Effective electron mass as a selection criterion for crystals of space group P2

Among 9 crystals of space group P2 we look for a crystal whose effective electron mass is 0.20 mₑ to within 0.05 mₑ. Each candidate is calculated separately with LDA, using GPAW. Structural relaxation preceded the calculations and was done with PBE. Earlier calculations give the following values of minimum direct gap for the candidates.

```
candidate,minimum direct gap (eV)
WSiGeS6,0.30
Hf2SiPbO8,1.95
ZrHf2TiO8,2.90
SnSiO4,2.50
SiGe2SnO8,1.75
SiGe2PbO8,0.80
HfTa2ZnO8,3.58
Hf2SiSnO8,3.59
ZrSiGeS6,1.27
```

The choice is guided by a trend seen in earlier results for crystals of space group P2: where the minimum direct gap is larger, the effective electron mass is mostly larger.

For SnSiO4, chosen first, the result is 0.52 mₑ.

The value is too high. Moving to a smaller minimum direct gap, we calculate SiGe2SnO8, whose minimum direct gap is 1.75 eV, and obtain 0.23 mₑ.

With a result this close to 0.20 mₑ, this crystal is the one looked for, and the search is complete.